# Determination of the strain along [010] under uniaxial stress that gives Ge2Sn2TeSe3 (Pm) a specified volume per atom

For Ge2Sn2TeSe3 (Pm), the strain along [010] under uniaxial stress is sought at which the volume per atom equals 28.150 Å³ within a tolerance of 0.007 Å³. The volume per atom is calculated with rev-vdW-DF2 using CP2K. Calculations are available only at -0.8, 0, +0.8 and +1.6 %.

The search begins at 0 %, where the result is 28.191 Å³. So far the result is too high. It is known that stretching a crystal usually gives it more volume. The search therefore moves to -0.8 %, and the result there is 28.146 Å³. This lies within the tolerance, and no further runs are required. Interpolated between the calculated points, exactly 28.150 Å³ would be attained at about -0.729 %.